**Target volume per atom for Mg3ZnO4 (C2/m): search over biaxial strain in the (001) plane**

The search looks for the biaxial strain in the (001) plane that brings the volume per atom of Mg3ZnO4 (C2/m) to 9.086 Å³ within 0.020 Å³, using vdW-DF-C09 calculations in SIESTA. Calculations can be run at -3.6, -2.4, -1.2 and 0 % and at no other settings.

The first run, at 0 %, gives 9.561 Å³. It is known that stretching a crystal usually gives it more volume. As the value so far is too high, -1.2 % is chosen next and yields 9.397 Å³. The linear estimate from the last two runs is about -3.5 %. The next run uses the nearest available setting, -3.6 %, and gives 9.079 Å³. With this result inside the tolerance, the search for 9.086 Å³ is complete.